Which pressure brings the volume per atom of TaC (rock salt) to 10.91 Å³, within 0.01 Å³, was established by successive revTPSS calculations with VASP. Calculations are available only at 0, 2, 4, 6 and 8 GPa, so the search is confined to these settings.

At 0 GPa, the initial run yields 11.04 Å³. Because pressure lowers the volume per atom, a result that is too high points to the side of the range where 2 GPa lies, and the run at that setting gave 10.98 Å³. From the last two runs, a linear estimate puts the target at roughly 4.3 GPa. The closest setting that can be used is 4 GPa, where the value is 10.92 Å³. That result falls within the tolerance, which brought the search to an end.